The question was which of 9 crystals of space group Pm has a formation energy of -0.29 eV/atom, within 0.06 eV/atom. The formation energy had to be calculated with PBE in SIESTA 5.4.2 for one candidate at a time. Earlier calculations provide the mean nearest-neighbour distance for all of the candidates, which I list here.

| candidate | mean nearest-neighbour distance (Å) |
|---|---|
| MgCdHg2Te4 | 2.86 |
| YBiH2O4 | 1.66 |
| Zn8Te3Se2S3 | 2.47 |
| Zn3HgSeS3 | 2.40 |
| BiSbTe2Se | 2.99 |
| PdPt2IrSi4 | 2.43 |
| PdIr3Ge4 | 2.50 |
| ZrHfTi2O8 | 1.91 |
| Ni4Pt3IrSi8 | 2.36 |

For crystals of space group Pm, earlier results indicate that the formation energy is mostly higher where the mean nearest-neighbour distance is larger. The choice of candidates followed this.

1. The search began with PdPt2IrSi4, which gave -0.62 eV/atom.
2. That is too low, so I took a crystal with a larger mean nearest-neighbour distance next: PdIr3Ge4, with a mean nearest-neighbour distance of 2.50 Å. It gave -0.32 eV/atom.

This crystal is therefore the one sought, found after two runs.